Which biaxial strain in the (001) plane gives Ti2TaMoSi4 (Pmm2) a volume per atom of 15.348 Å³? A deviation of up to 0.020 Å³ is accepted. The volume per atom is calculated with PBE in VASP. Calculations can be done for -1.5, -0.75, 0, +0.75 and +1.5 % and for no other setting.

The first setting tried is 0 %. It yields 15.130 Å³. The value so far is too low. Since stretching a crystal usually gives it more volume, the next setting is +0.75 %. It gives 15.243 Å³. Assuming a straight line through the last two runs, the target falls at about +1.45 %. The nearest setting, +1.5 %, gives 15.345 Å³. This is within the tolerance. The search ends.